# Matching the band gap of Al3Ga2InN6 (Cm) to a target by changing the shear strain between [010] and [100]

The aim is to find the shear strain between [010] and [100] at which Al3Ga2InN6 (Cm) has a band gap of 1.98 eV, to within 0.01 eV. Calculations use PBE in CP2K. Runs are possible only at 0, +2.25, +4.5 and +6.75 %.

The search begins at 0 %, which gives 2.00 eV.

The search started at an end of the range. That result is too high. The remaining settings all lie on one side. We run +2.25 % next and obtain 1.98 eV. That is close enough to 1.98 eV. No further runs are needed.